Searching among crystals of space group Pm-3n for a target volume per atom

The task is to find which of 12 crystals of space group Pm-3n has a volume per atom of 13.865 Å³, within 0.300 Å³. The volume per atom is calculated one candidate at a time with LDA in GPAW 26.7.0.

For each candidate, the mean atomic mass is already known, as listed below.

| candidate | mean atomic mass (u) |
|---|---|
| Zr3Au | 117.66 |
| Nb3Al | 76.43 |
| MgO | 20.15 |
| Nb3In | 98.38 |
| V3Ge | 56.36 |
| Nb3Cd | 97.78 |
| Zr3Hg | 118.57 |
| Mo3Si | 78.98 |
| Nb3Ga | 87.11 |
| Ta3Sb | 166.15 |
| V3As | 56.94 |
| V3Ga | 55.64 |

Earlier results for crystals of space group Pm-3n show that those with a higher mean atomic mass mostly have a larger volume per atom. That gives a sensible way to choose which candidate to try.

I started with Ta3Sb, which gives 17.533 Å³. The result is above the target. I therefore moved to a crystal with a lower mean atomic mass, namely Zr3Au (117.66 u), which gives 19.646 Å³. The rule of thumb did not hold for Zr3Au, whose value moved away from the target. The mean atomic mass is only part of the picture, and the search goes on. Since the value was too high, I went for MgO, with a lower mean atomic mass of 20.15 u. It came out at 14.073 Å³. That is close enough to 13.865 Å³, so the search stops with this crystal.